Target mean nearest-neighbour distance of ZnCd3Se2S2 (Pm): search over biaxial strain in the (001) plane

The mean nearest-neighbour distance of ZnCd3Se2S2 (Pm) is to reach 2.518 Å, within 0.002 Å, by choice of the biaxial strain in the (001) plane. Runs use SevenNet-0 in SevenNet 0.13.0. Runs are possible only at the following settings: -2.4, -1.2, 0, +1.2 and +2.4 %.

The search starts at 0 %, with a result of 2.498 Å.

So far the result is too low, and because stretching a crystal usually moves its atoms apart, the search moves to +1.2 %: 2.508 Å.

A straight line through the last two runs reaches the target at about +2.4 %. The nearest available setting, +2.4 %, gives 2.519 Å.

This is within the tolerance. The search is complete after three runs.

The runs, in the order in which they were carried out, are as follows.

| strain (%) | mean nearest-neighbour distance (Å) |
|---|---|
| 0 | 2.498 |
| 1.2 | 2.508 |
| 2.4 | 2.519 |